The question was at which pressure the mean nearest-neighbour distance of Ca4BiAs (I4mm) reaches 3.051 Å, within 0.002 Å. We answered it with PBEsol calculations in VASP. The possible settings were 0, 0.5, 1, 1.5 and 2 GPa, and runs were restricted to these.

The search began at 0 GPa. The result was 3.071 Å. Because pressure usually brings the atoms closer together and the last result was too high, the next setting followed directly: 0.5 GPa. Its run gave 3.061 Å.

Drawing a straight line through the last two results put the target near 1.00 GPa. The closest setting we could use was 1 GPa. It gave 3.051 Å. The value was within the tolerance, so we stopped after three runs.